The search is for one of 11 crystals of space group Pm with a formation energy of -0.180 eV/atom, give or take 0.030 eV/atom. Each candidate is calculated in turn with PBE+D3(BJ) in VASP. From previous calculations, the candidates have these values of mean nearest-neighbour distance:

| candidate | mean nearest-neighbour distance (Å) |
|---|---|
| SnTeS | 2.73 |
| Bi4Sb4Te11Se | 3.03 |
| HfSn3Se3S5 | 2.60 |
| Zr4SeS7 | 2.56 |
| W3MoTe6S2 | 2.59 |
| TiVSe3S | 2.43 |
| NbMo3Te3Se2S3 | 2.51 |
| Sb4TeSeS2I4 | 2.79 |
| Mo4Se7S | 2.49 |
| ScVAs2Br2 | 2.51 |
| NbW3Se4S4 | 2.45 |

Past results for crystals of space group Pm point the way, since a larger mean nearest-neighbour distance in these crystals has mostly come with a higher formation energy. We start with NbW3Se4S4, which comes out at -0.811 eV/atom. Since the value falls short, we look for a larger mean nearest-neighbour distance and choose SnTeS, with 2.73 Å. Its result is -0.270 eV/atom. A straight line through the last two results puts the target at a mean nearest-neighbour distance of about 2.78 Å. Of the crystals left, Sb4TeSeS2I4 comes closest, at 2.79 Å, and it gives -0.472 eV/atom. Sb4TeSeS2I4 breaks the rule of thumb. Its result lies further from the target, which shows that the mean nearest-neighbour distance alone does not decide the outcome. Since the value falls short, we look for a larger mean nearest-neighbour distance and choose Bi4Sb4Te11Se, with 3.03 Å. Its result is -0.184 eV/atom. This is the crystal we were looking for.